The density of TiMo3N2 (Imm2) should reach 8.55 g/cm³, within 0.01 g/cm³. The biaxial strain in the (001) plane needed for this is found by PET-MAD-S 1.6 calculations in UPET 0.3.1. Only the settings -1, 0, +1 and +2 % are accessible to the calculations.

At +1 %, the first run yields 8.39 g/cm³. Because stretching a crystal usually lowers its density, a value that is too low points to the next setting, −1 %. It gives 8.54 g/cm³. This lies within the tolerance, and the search is complete.